At which biaxial strain in the (100) plane would the effective hole mass of W2Mo2Se7S (Cm) come to 0.830 mₑ, within 0.010 mₑ? We answered this with PBE+D3(BJ) runs in the unnamed code. Only the settings -1.5, -0.75, 0, +0.75 and +1.5 % were accessible to the calculations.

The first run, at -0.75 %, gave 0.930 mₑ. Too high, with no direction known from one run: the next run was at -1.5 % and gave 0.994 mₑ. A straight line through the last two runs reached the target at about +0.42 %. The nearest available setting was +0.75 %, which gave 0.828 mₑ. That result lay close enough to the target of 0.830 mₑ, so no further runs were made.